The task is to find the biaxial strain in the (100) plane at which the band gap of Si3Ge (P2/m) reaches 0.591 eV, within 0.020 eV. Each run is an r2SCAN calculation in GPAW. The workflow accepts -2.4, -1.6, -0.8 and 0 % as settings and no others.

The initial run is made at 0 % and gives 0.685 eV. With the first run at an end of the range and its value too high, only one direction is left to explore. The workflow continues with -1.6 %: 0.461 eV. Drawing a straight line through the last two results puts the target near -0.67 %. The next run uses -0.8 % and gives 0.579 eV. The search ends at -0.8 %, where the result of 0.579 eV is within the tolerance.